Of 13 crystals with the zinc-blende structure, I want the one whose band gap is 1.2 eV, within 0.1 eV. Calculations with PBE in FLEUR MaX-R8.1 are done for one candidate at a time. The structures used here come from earlier relaxations with LDA.

Each candidate's mean atomic mass is already available and appears in the table below.

| candidate | mean atomic mass (u) |
|---|---|
| LiF | 12.97 |
| SnC | 65.36 |
| InAs | 94.87 |
| ZnS | 48.72 |
| TaC | 96.48 |
| GeSn | 95.67 |
| ZrC | 51.62 |
| ZnO | 40.69 |
| GaP | 50.35 |
| ZnSe | 72.18 |
| BeSe | 43.99 |
| InSb | 118.29 |
| AlSb | 74.37 |

The choice is guided by earlier results for crystals with the zinc-blende structure. In these, crystals with a higher mean atomic mass mostly have a smaller band gap.

LiF is calculated first and gives 8.3 eV.

The result is above the target. I turn to a crystal with a higher mean atomic mass, TaC (96.48 u), which gives 0.0 eV.

A linear estimate from the last two results gives a mean atomic mass of about 84.41 u. The closest remaining candidate is AlSb (74.37 u). Its result is 1.2 eV.

With this, the crystal that meets the target of 1.2 eV is found, and the search ends.